### Setting the minimum direct gap of SnC (P6_3mc) by strain along [0001] under uniaxial stress

The task is to determine the strain along [0001] under uniaxial stress that brings the minimum direct gap of SnC (P6_3mc) to 1.421 eV within 0.020 eV. All runs use HSE06@PBE in GPAW 26.7.0. Structural relaxation was done separately, with PBEsol, prior to these calculations. Calculations can be carried out for -1.2, 0, +1.2 and +2.4 % only, and at no other setting.

The search starts at 0 %, which gives 1.661 eV. With the value too high and no direction yet known, the next setting is +1.2 %. Result: 1.548 eV. From a straight line through the two latest results, the target falls at roughly +2.5 %. The closest available setting is +2.4 %. It yields 1.424 eV. The target of 1.421 eV is met within tolerance, and the search stops here.